Among 12 crystals of three elements, one with a longitudinal speed of sound of 7.959 km/s (within 0.200 km/s) is sought. Candidates are calculated one after the other with MACE-MPA-0 in MACE. For each candidate, mean nearest-neighbour distance is already known from earlier calculations and is listed here:

| candidate | structure | mean nearest-neighbour distance (Å) |
|---|---|---|
| Li2AuP | P6_3/mmc | 2.53 |
| MoSiGe | Pmn2_1 | 2.56 |
| NbPtSi | half-Heusler | 2.59 |
| TaMo3N4 | P-3m1 | 2.17 |
| FeNiSi4 | R-3m | 2.33 |
| TiAlNi4 | F-43m | 2.49 |
| GdPtSn2 | P4/mmm | 3.17 |
| TaAsP | C2/m | 2.49 |
| TiNb3C4 | Pm-3m | 2.23 |
| GaCo4Ni3 | P4/mmm | 2.49 |
| Cs2SnCl6 | Fm-3m | 2.77 |
| NiCu2Ru | I4/mmm | 2.57 |

Earlier results for crystals of three elements indicate that those with a larger mean nearest-neighbour distance mostly have a lower longitudinal speed of sound, and the choice was guided by this. For TaAsP, taken as the first candidate, 5.425 km/s is obtained. This is too low, so a crystal with a smaller mean nearest-neighbour distance is taken next: TaMo3N4, with a mean nearest-neighbour distance of 2.17 Å. It gives 7.930 km/s. With the target of 7.959 km/s matched within tolerance, the search ends at this crystal after two runs.